**Finding the share of N replaced by As at which GaN (wurtzite) reaches a given volume per atom**

At which share of N replaced by As does GaN (wurtzite) have a volume per atom of 20.4 Å³, within 0.6 Å³? The calculations below, done with PBEsol in the unnamed plane-wave code, answer this. Settings other than 0, 33.3, 50, 83.3 and 100 % cannot be run.

Starting at 0 % gives 11.4 Å³.
With the first run at the limit of the range giving a value that was too low, every remaining setting lies on one side of it. Next in line was 33.3 %, which gave 14.3 Å³.
The value moved toward the target but did not reach it. At 50 %, further along, it is 16.1 Å³.
A straight line through the last two runs reaches the target at about 90 %. The nearest available setting is 83.3 %, which gives 20.3 Å³.
That is within the tolerance of the target, so the search ends here.